The task is to find, among 8 sheets that contain gallium, a crystal whose interlayer binding energy is 0.17 J/m², to within 0.01 J/m². Each candidate is calculated in turn with PET-MAD-S 1.6+D3(BJ) in UPET.

For each candidate, the layer spacing is known from earlier calculations:

| candidate | form | layer spacing (Å) |
|---|---|---|
| GaInTe2 | turned 180°, Te over Te | 9.48 |
| GaSe | turned 180°, Se over a hollow | 7.98 |
| GaInS2 | parallel, S over a hollow | 7.93 |
| GaInSe2 | parallel, Se over Ga | 8.21 |
| Ga2TeSe | turned 180°, Se over Ga | 8.23 |
| GaSbSe2S | turned 180°, Se over S | 9.94 |
| GaS | turned 180°, S over S | 8.32 |
| GaInSeS | parallel, S over a hollow | 8.06 |

Among sheets that contain gallium, earlier results show a general pattern: where the layer spacing is larger, the interlayer binding energy is mostly lower. This helps guide the search.

1. We begin with GaInSeS. Its interlayer binding energy comes out as 0.30 J/m².
2. Too high. GaInTe2, with a larger layer spacing of 9.48 Å, comes next. It yields 0.15 J/m².
3. Below the target: a smaller layer spacing is needed, and GaS, at 8.32 Å, gives 0.17 J/m².

That is close enough to 0.17 J/m², and the search ends with this crystal.